At which strain along [0001] under uniaxial stress does the volume per atom of ZnS (P6_3mc) come to 20.501 Å³, within 0.030 Å³? This question is addressed by PBE calculations performed with the unnamed plane-wave code. The settings considered here are limited to 0, +1.5, +3 and +4.5 %.

The search begins at 0 %, where the value is 20.168 Å³. The present value is too low. Because stretching a crystal usually gives it more volume, the appropriate next setting is +1.5 %, and this yields 20.334 Å³. From a linear estimate through the last two points, the target should lie at roughly +3.0 %. At +3 %, the closest available setting, we obtain 20.507 Å³. This value meets the target within the tolerance, and no further calculations are required.